**Finding a suitable minimum direct gap among crystals that contain titanium**

The question was which of 12 crystals that contain titanium would reach a minimum direct gap of 2.522 eV, to within 0.060 eV. To answer it, the minimum direct gap was calculated for one candidate after another with PBE, using GPAW.

Before the search, the formation energy of each candidate was collected from earlier calculations:

\begin{tabular}{lrr}
\hline
candidate & structure & formation energy (eV/atom) \\
\hline
HfTiPb2S6 & Pmm2 & -0.9559 \\
BaCaZrTiO6 & F-43m & -3.1240 \\
TiSi2N4 & Cc & -0.9473 \\
SrSc2TiO6 & R32 & -3.0717 \\
Ba3Ti2SnO9 & Cmmm & -2.7594 \\
MgTi2PbO6 & I4mm & -2.5140 \\
TiWO5 & Pmma & -2.3583 \\
BaTi2PbO6 & Pmm2 & -2.6785 \\
HfTiO4 & I4\_1md & -3.1970 \\
BaSrHfTiO6 & Pmmm & -3.1800 \\
Mg2TiSnO6 & P4/mmm & -1.9619 \\
TiSiO4 & P6\_3mc & -2.8445 \\
\hline
\end{tabular}

Earlier results for crystals that contain titanium showed that those with a higher formation energy mostly had a smaller minimum direct gap, and this was used to guide the choice of candidates.

The first calculation was for TiWO5, and the result was 0.695 eV. The value was too low. The next candidate therefore had a lower formation energy: BaSrHfTiO6, with -3.1800 eV/atom, which gave 2.439 eV. Since the result was below the target, I moved to a lower formation energy and took HfTiO4 (-3.1970 eV/atom). This gave 2.522 eV. This identified the crystal that had been sought, so no more candidates were checked.